Looking through crystals that contain germanium for a given density

Which of these 13 crystals that contain germanium has a density of 6.4 g/cm³, within 0.1 g/cm³? We find out by running rev-vdW-DF2 in CP2K 2026.2 on one candidate at a time.

The mean atomic mass is known for each crystal, and we list it below:

```
candidate      structure  mean atomic mass (u)
SiGe5               Imm2                    65
Ge2Sn2TeSe3           Pm                    93
GeO2              P6_422                    35
Si4Ge2PbC3           R3m                    50
Ge2BiSbS5            R3m                    71
Ta3Si2Ge4           C222                    99
GeSeS               C2/m                    61
GeSn         zinc blende                    96
InGe2BiTe5           R3m                   123
Y2Ge2Te5           P-3m1                   107
Nb2Mo2Si7Ge         P4mm                    54
GeSiC2             P-6m2                    31
Si3Ge2Sn              Cm                    58
```

If we look at earlier results for crystals that contain germanium, a higher mean atomic mass mostly comes with a higher density. We choose the next candidate with that in mind.

We try Si4Ge2PbC3 first and find 5.3 g/cm³.

Since we're below the target, we try SiGe5, with its higher mean atomic mass of 65 u. It gives 4.6 g/cm³.

The result for SiGe5 moves away from the target, against the rule of thumb, so mean atomic mass is not all that matters. We keep searching. Since we're below the target, we try Ge2Sn2TeSe3, with its higher mean atomic mass of 93 u. It gives 5.5 g/cm³.

We take a linear estimate through the last two results: a mean atomic mass of about 121 u. The best match left is InGe2BiTe5, at 123 u, which gives 6.4 g/cm³.

This crystal fits 6.4 g/cm³, and the search ends here after four runs.